## Locating a target volume per atom for GaIn3N4 (Pm) by varying the biaxial strain in the (001) plane

We seek the biaxial strain in the (001) plane at which GaIn3N4 (Pm) attains a volume per atom of 15.10 Å³, within 0.03 Å³, using PBE calculations in VASP 6.6.1. Calculations are, however, available only at -1, 0, +1 and +2 %, so the answer must be drawn from these settings alone.

At 0 %, the calculation yields 14.94 Å³. Because stretching a crystal usually gives it more volume, a value that is too low indicates which side of the range to explore. The next run, at +2 %, yields 15.31 Å³. A linear estimate from the last two points places the target near +0.9 %, so the next run is at +1 %, the closest setting available. It gives 15.12 Å³. This agrees with the target of 15.10 Å³ to within the tolerance, and the search ends after three runs.